### Determination of the pressure at which KScHf2O6 (Amm2) attains a specified minimum direct gap

The aim is to find the pressure at which KScHf2O6 (Amm2) has a minimum direct gap of 4.183 eV, to within 0.005 eV. Calculations were performed with r2SCAN using VASP 6.6.1. Calculations are available only at the following settings: 0, 2.5, 5 and 10 GPa.

At 2.5 GPa, the initial calculation yields 4.156 eV. As the result falls short of the target and its dependence is not yet known, a further run is made at 10 GPa. It gives 4.234 eV. A straight line through the last two runs reaches the target at about 5.1 GPa. The nearest available setting is 5 GPa, which gives 4.181 eV. This is within the tolerance, and the search ends here.